We search 11 crystals that contain ruthenium for a density of 10.0 g/cm³ within 0.2 g/cm³. The density of each candidate is calculated separately with WC in Quantum ESPRESSO.

The candidates and their known mean atomic masses are listed below.

| candidate | structure | mean atomic mass (u) |
|---|---|---|
| LaRu2BiO6 | R32 | 64.6 |
| ZrRuSi2 | P4/mmm | 62.1 |
| RhRu7 | P-6m2 | 101.3 |
| TiRu | CsCl type | 74.5 |
| TiRuSi2 | P4/mmm | 51.3 |
| SrRuO3 | cubic perovskite | 47.3 |
| TaAlRu2 | Heusler | 102.5 |
| ZrRuN2 | R-3m | 55.1 |
| TaRu3 | Cu3Au type | 121.0 |
| RuSi2 | fluorite | 52.4 |
| CoRuB2 | P2_1/m | 45.4 |

For crystals that contain ruthenium, earlier results link the mean atomic mass to the density. Those with a higher mean atomic mass mostly have a higher density. The search makes use of this trend.

Candidate 1 is TaRu3. Its density is 14.0 g/cm³. Since the value is too high, TiRu is taken next for its lower mean atomic mass of 74.5 u. The result is 8.7 g/cm³. The value lies below the target. The next choice is RhRu7, with a higher mean atomic mass of 101.3 u. It gives 12.5 g/cm³. The search ended without a match after three runs. Based on the results so far and the search rule, the sought crystal should have a mean atomic mass between 74.5 u and 101.3 u. None of the untried candidates falls in this range. The closest result was that of TiRu, with 8.7 g/cm³.